Among 16 films with (11-20) faces that contain nitrogen, which one reaches a minimum direct gap of 0.733 eV within 0.050 eV? PBE calculations in the unnamed plane-wave code test one candidate at a time. From earlier calculations, the candidates have the following values of mean nearest-neighbour distance:

```
candidate            crystal structure                     film  mean nearest-neighbour distance (Å)
InN(11-20)                    wurtzite                    3.6 Å                               2.0729
BN(11-20)                     wurtzite                    5.1 Å                               1.4662
Ga2AsN(11-20)                      R3m                    7.3 Å                               2.0642
YScInN3(11-20)                    P3m1                    6.7 Å                               2.1489
GaInAsN(11-20)                     R3m                    7.6 Å                               2.1038
GaAlN2(11-20)                     P3m1                    4.8 Å                               1.8529
Ga2In2SbAsN2(11-20)                  –   7 Å, Sb at the surface                               2.1900
AlBPN(11-20)                      P3m1                    6.3 Å                               1.6985
ZnSiN2(11-20)                     P3m1                   13.8 Å                               1.7775
AlIn4Sb3N2(11-20)                  R3m                    4.1 Å                               2.3432
LaY4N5(11-20)                     R-3m                    7.0 Å                               2.2370
In4P3N(11-20)                      R3m                    6.1 Å                               2.3975
Al6GaIn2N9(11-20)                    –  10 Å, Ga at the surface                               1.9024
YScIn2N4(11-20)                      –    7 Å, Y at the surface                               2.1158
AlInSbN(11-20)                    P3m1                    3.9 Å                               2.0805
ScAlIn2N4(11-20)                     –   7 Å, Al at the surface                               1.9584
```

Among films with (11-20) faces that contain nitrogen, a larger mean nearest-neighbour distance has mostly gone with a smaller minimum direct gap in earlier results, and the search uses this as a guide.

The first candidate is GaAlN2(11-20), with a minimum direct gap of 1.529 eV. The result is too high. A crystal with a larger mean nearest-neighbour distance follows, AlInSbN(11-20) at 2.0805 Å, and gives 1.419 eV. To lower the result, a crystal with a larger mean nearest-neighbour distance is taken: LaY4N5(11-20) (2.2370 Å). Its result is 0.962 eV. Drawing a straight line through the last two results gives a mean nearest-neighbour distance of about 2.3154 Å. AlIn4Sb3N2(11-20), with 2.3432 Å, lies nearest and yields 1.079 eV. Against the rule of thumb, AlIn4Sb3N2(11-20) moved the result away from the target. The mean nearest-neighbour distance alone does not decide the outcome. Since the value lies above the target, In4P3N(11-20) is chosen next for its larger mean nearest-neighbour distance of 2.3975 Å. It yields 0.711 eV. This crystal meets the target of 0.733 eV within the tolerance and is the one that was looked for.